## Identifying a crystal with a chosen density among crystals that contain selenium

This search targets a density of 6.9 g/cm³, within 0.1 g/cm³, among 10 crystals that contain selenium. Each candidate is calculated separately with PET-MAD-S 1.6+D3(BJ) in UPET 0.3.1. The mean atomic mass of each candidate is already known and listed below.

| candidate | structure | mean atomic mass (u) |
|---|---|---|
| Bi4Te4SeS | C2/m | 146 |
| WMoSe4 | P-3m1 | 99 |
| TiSn2Se2S4 | P-3m1 | 63 |
| In2TeSe | R3m | 109 |
| Cd2TeSe | Ima2 | 108 |
| SrSe | rock salt | 83 |
| Cu2ZnSnSe4 | I-42m | 78 |
| BiAsTe2Se | R3m | 124 |
| Bi4Te5Se | R3m | 155 |
| Hf2Se3S | Cm | 104 |

Guided by earlier results for crystals that contain selenium, in which the density is mostly higher where the mean atomic mass is higher, the search proceeds accordingly.

First, Cd2TeSe is calculated, yielding 5.7 g/cm³. Since the value lies below the target, we choose BiAsTe2Se, a crystal with a higher mean atomic mass (124 u). It returns 6.9 g/cm³. With the target of 6.9 g/cm³ met, this crystal is the one sought, found after two runs.